The question is which of 8 crystals that contain silicon has a band gap of 0.871 eV, within 0.200 eV. The band gap is calculated with TASK in GPAW, one candidate at a time. These values rest on structures relaxed with HSE06. The mean atomic mass of each candidate is already known and is listed below.

| candidate | structure | mean atomic mass (u) |
|---|---|---|
| ZrSiSe4 | I4_1/amd | 72.53 |
| HfSiO4 | I4_1/amd | 45.10 |
| ZrSiO4 | I4_1/amd | 30.55 |
| Zr3Mn3Ir3SiGe2 | Imm2 | 99.04 |
| MgCu2SiS4 | Pmn2_1 | 38.47 |
| ZnCu2SiTe4 | I-42m | 91.37 |
| SiGe | zinc blende | 50.36 |
| SrSiO3 | cubic perovskite | 32.74 |

Earlier results for crystals that contain silicon point to a rule that holds for most of them: a higher mean atomic mass goes with a smaller band gap. The candidates were picked on that basis.

HfSiO4 comes first. The calculation gives 6.879 eV. Above the target. Zr3Mn3Ir3SiGe2 has a higher mean atomic mass, 99.04 u, and gives 0.882 eV. That meets the target of 0.871 eV, and the search stops after two runs.